Search among 14 crystals that contain aluminium for one with a band gap of 2.0 eV, with a tolerance of 0.2 eV. The band gap of each candidate is calculated in turn, with HSE06 in the unnamed code. Relaxation of the structures was done separately, with PBEsol, ahead of these runs. Already available for every candidate is the mean atomic mass, listed here.

```
candidate	mean atomic mass (u)
Al2O3 (R-3c)	20.4
Al2InBN4 (P-42m)	29.5
Al2GaInP4 (R3m)	45.3
Sc2AlCo (P4/mmm)	44.0
AlGaInAs3 (Imm2)	72.7
AlIn2SbAs2 (P3m1)	88.0
LiAlCo4Se8 (F-43m)	64.4
Al3In3S7 (Pm)	50.0
ScAlN2 (Pna2_1)	25.0
Sc6AlN7 (C2/m)	28.2
AlInP2 (R3m)	50.9
AlSb (Cmcm)	74.4
Al3GaIn2N6 (Cm)	38.7
Na4AlGaNi2F14 (C2/m)	26.0
```

Guiding the choice: in earlier results for crystals that contain aluminium, those with a higher mean atomic mass mostly had a smaller band gap.

A first calculation on AlGaInAs3 returns 1.3 eV.

Below target, so the next pick is LiAlCo4Se8, whose mean atomic mass, 64.4 u, is lower. Result: 1.2 eV.

Against expectation, LiAlCo4Se8 lands further from the target. Clearly mean atomic mass is not the only factor, and the search continues. With the value too low, AlInP2 comes next for its lower mean atomic mass of 50.9 u, and it gives 2.0 eV.

Found it. This crystal meets the tolerance after three runs.